**Strain along [1-100] under uniaxial stress as a means of fixing the mean nearest-neighbour distance of WS2 (R3m)**

Target: a mean nearest-neighbour distance of 2.398 Å ± 0.001 Å for WS2 (R3m). Parameter varied: strain along [1-100] under uniaxial stress. Method: r2SCAN+D3(BJ), the unnamed code. No setting other than -2.4, -1.6, -0.8 and 0 % can be used in the runs.

First setting: 0 %. Result: 2.404 Å.

The current result is too high. It is known that stretching a crystal usually moves its atoms apart, so the search moves to -0.8 %, where the value is 2.398 Å.

At -0.8 %, with 2.398 Å, the target is met. The search took two runs.